Calculations with PBEsol in Elk are used to find the pressure at which Li2O (antifluorite) has a minimum direct gap of 5.96 eV, within 0.05 eV. The geometries used here were obtained from an earlier relaxation with r2SCAN. The available settings are limited to 0, 4, 8, 12 and 16 GPa.

The search is started at 16 GPa, where 6.43 eV is obtained. 8 GPa was chosen next and gave 5.95 eV. It was selected because the first run, made at an extreme setting, gave a value that was too high, which leaves only the settings on one side.

This is within the tolerance, and the search ends after two runs. For exactly 5.96 eV, interpolation between the runs indicates a setting of about 8.17 GPa.